**Screening crystals with the hcp structure by Fermi velocity**

Which of these 10 crystals with the hcp structure reaches a Fermi velocity of 3.66 ×10⁵ m/s, to within 0.40 ×10⁵ m/s? To find out, we run AM05 calculations in VASP, one crystal after another.

Here is the volume per atom for each candidate, as found in earlier calculations.

| candidate | volume per atom (Å³) |
|---|---|
| Sr | 53.8 |
| Cd | 21.2 |
| La | 35.1 |
| Ru | 13.2 |
| Re | 14.5 |
| Ta | 18.1 |
| Sc | 23.8 |
| Ti | 16.7 |
| Ag | 16.7 |
| Lu | 27.8 |

Previous results for crystals with the hcp structure show Fermi velocity mostly decreasing as volume per atom increases, so the candidates are chosen with that in mind.

To begin, we calculate Cd and obtain 14.10 ×10⁵ m/s.

That is too high, so we move to a crystal with a larger volume per atom: Sr, at 53.8 Å³. It gives 2.65 ×10⁵ m/s.

Below target. Going to a smaller volume per atom, we calculate La (35.1 Å³) and get 3.49 ×10⁵ m/s.

Since the value is within the tolerance, this is the crystal the search was meant to find.